At which pressure does the mean nearest-neighbour distance of NiPd2PtSi4 (Pm) come to 2.399 Å, within 0.001 Å? We answer this with PBE calculations in SIESTA. The search is limited to the settings 0, 1.5, 3, 4.5 and 6 GPa.

We start at 6 GPa. The result is 2.384 Å. The value so far is too low. We know that pressure usually brings the atoms closer together. The next setting is therefore 3 GPa. It gives 2.394 Å. From the last two runs, a straight line gives about 1.5 GPa. We take 1.5 GPa, the nearest setting. It returns 2.399 Å. This matches the target of 2.399 Å within the tolerance. The search ends after three runs.